ZrGeO4 (I4_1/a): finding the biaxial strain in the (001) plane that gives a target mean nearest-neighbour distance

We sought the biaxial strain in the (001) plane at which the mean nearest-neighbour distance of ZrGeO4 (I4_1/a) reaches 1.823 Å, within 0.001 Å. The mean nearest-neighbour distance was calculated with HSE06 in the unnamed plane-wave code. Only -1.5, -0.75, 0, +0.75 and +1.5 % are available as settings for the runs.

We started at 0 %. This gives 1.830 Å.

It is known that stretching a crystal usually moves its atoms apart. The result so far was too high, so the next setting was -0.75 %. This gave 1.823 Å.

The search stops here, since the result matches 1.823 Å within the tolerance.